We sought the thickness of a film with (10-10) faces at which the electron affinity of BN (wurtzite) reached 1.777 eV to within 0.070 eV, using LDA calculations in ABINIT. The geometries used here came from an earlier relaxation with PBE. The search was limited to the settings for which runs were possible, namely 4.4, 6.6, 8.9 and 11.1 Å.

We started at 4.4 Å, which gave 1.581 eV.

With the first run at one end of the range and its value too low, the remaining settings all lay on one side. We ran 6.6 Å next and obtained 1.758 eV.

The value was within the tolerance, which ended the search.